Selecting from films with (100) faces by their ionisation energies

The search concerns 16 films with (100) faces, and the goal is an ionisation energy of 8.4 eV, within 0.2 eV. With AM05 in SIESTA, the candidates are calculated one at a time. Geometries were taken from an earlier relaxation with PBEsol. Earlier calculations give the band gap of each candidate, as listed in the following table.

| candidate | crystal structure | film | band gap (eV) |
|---|---|---|---|
| BaCaZr2O6(100) | Imm2 | 8.8 Å | 3.54 |
| InHO2(100) | Pmn2_1 | 4.9 Å | 1.45 |
| In5BiSb4(100) | Imm2 | 7.0 Å | 0.18 |
| SiO2(100) | rutile | 14.7 Å | 4.47 |
| GaIn2As3(100) | Imm2 | 4.2 Å | 1.69 |
| NbMnO4(100) | I-4m2 | 3.9 Å | 0.93 |
| MgGeN2(100) | Pna2_1 | 11.0 Å | 1.42 |
| Sr2Zn2BiAsF2(100) | – | 8 Å, Bi at the surface | 0.24 |
| MgSiN2(100) | Pna2_1 | 10.6 Å | 2.28 |
| Zn2GeSn2O8(100) | C2/m | 5.2 Å | 2.24 |
| Al2GaP2N(100) | Imm2 | 9.0 Å | 0.81 |
| SiGe(100) | C2/m | 12.8 Å, H-capped | 0.91 |
| ScGaN2(100) | Pmn2_1 | 10.0 Å | 2.65 |
| HfTiO4(100) | P-42_1m | 4.7 Å | 3.66 |
| Sr2Zn2SbAsF2(100) | – | 8 Å, Sb at the surface | 0.73 |
| ZnSiN2(100) | Pna2_1 | 13.1 Å | 2.21 |

Previous results for films with (100) faces indicate that a larger band gap mostly comes with a higher ionisation energy. Candidates are chosen with this in mind.

1. The search starts with SiGe(100). Its ionisation energy is 4.4 eV.
2. Since the value falls short of the target, the search moves to HfTiO4(100), whose band gap of 3.66 eV is larger. Its result is 7.6 eV.
3. The linear estimate from the last two results is a band gap of about 4.35 eV. Closest to this among those left is SiO2(100) at 4.47 eV, giving 8.4 eV.

With 8.4 eV, SiO2(100) reaches the target of 8.4 eV within the tolerance. The search took three runs.